**Finding the biaxial strain in the (001) plane that gives Ge2SnSe3 (Cm) a chosen volume per atom**

This section searches for the biaxial strain in the (001) plane that gives Ge2SnSe3 (Cm) a volume per atom of 26.201 Å³, within 0.020 Å³, using SevenNet-0 in SevenNet 0.13.0. Calculations are available only at the following settings: -1.6, -0.8, 0, +0.8 and +1.6 %.

The first run, at 0 %, gives 26.139 Å³.

The next run uses +0.8 %. It was chosen because the value so far is too low and because stretching a crystal usually gives it more volume. The result is 26.247 Å³.

At this point the search has run out of settings to try. The results for 0 % and +0.8 %, which sit next to each other, lie on either side of 26.201 Å³, but both fall outside the tolerance. We report +0.8 % as the closest, with 26.247 Å³, and note that linear interpolation would place the target near +0.46 %.